Target: a net spin moment per atom of 0.815 μB, within 0.050 μB. Candidates: 12 films with (001) faces. Method: PBEsol in the unnamed code, one candidate per run.

Values of mean nearest-neighbour distance for each candidate, from earlier calculations, are listed below.

```
candidate,crystal structure,film,mean nearest-neighbour distance (Å)
CoCu(001),P2/m,18.2 Å,2.412
FeOsMoB4(001),–,"12 Å, Os at the surface",1.968
CuWO4(001),P2/c,7.5 Å,1.815
CrB(001),Cmcm,4.3 Å,1.919
Fe2MoB4(001),–,"12 Å, Fe at the surface",1.933
GdGaO3(001),C2/m,11.6 Å,1.942
SrVPbO4(001),–,"13 Å, Pb at the surface",2.102
Mn2ZnS3(001),Immm,16.0 Å,2.417
AlInCo4Cu2(001),–,"8 Å, In at the surface",2.430
Ba2CuP2Se2O6(001),–,"13 Å, Se at the surface",1.847
MnFeNi2(001),–,"9 Å, Mn at the surface",2.439
Co3Ni2Pt(001),I4_1/amd,21.0 Å,2.464
```

For films with (001) faces, earlier results indicate that a larger mean nearest-neighbour distance mostly goes with a larger net spin moment per atom. The next candidate is chosen on this basis.

1. First run: Mn2ZnS3(001), with a net spin moment per atom of 1.451 μB.
2. Above target. Next is SrVPbO4(001), with a smaller mean nearest-neighbour distance (2.102 Å). Result: 0.111 μB.
3. Too low. Moving to a larger mean nearest-neighbour distance, the next run is CoCu(001) (mean nearest-neighbour distance 2.412 Å), with a result of 0.794 μB.

This crystal is the one sought, and the search ends.